Hf2TiNbC4 (C2/m): the biaxial strain in the (100) plane that gives a chosen mean nearest-neighbour distance

At which biaxial strain in the (100) plane does the mean nearest-neighbour distance of Hf2TiNbC4 (C2/m) reach 2.2239 Å, within 0.0020 Å? Calculations with PBEsol in the unnamed code answer this. Calculations can be done at -1.6, -0.8, 0, +0.8 and +1.6 % and at no other setting.

The first run, at -0.8 %, gives 2.2139 Å. It is known that stretching a crystal usually moves its atoms apart. With the current value too low, the search continues at 0 %, which yields 2.2229 Å. With this value the target of 2.2239 Å is met, and no further run is needed.